Calculations with PBEsol in VASP 6.6.1 were used to find at which strain along [010] under uniaxial stress the band gap of GeSn3O8 (C2/m) came to 0.94 eV, within 0.01 eV. At no setting other than -2.4, -1.6, -0.8 and 0 % was a run possible.

The search began at -1.6 %, where the calculation gave 1.00 eV.
Because the value was too high and the direction of change was not yet known, -2.4 % was tried next, with a result of 1.06 eV.
The straight line through the two most recent results crossed the target near -0.80 %. At -0.8 %, the nearest available setting, the result was 0.94 eV.
This was within the tolerance, and the search ended.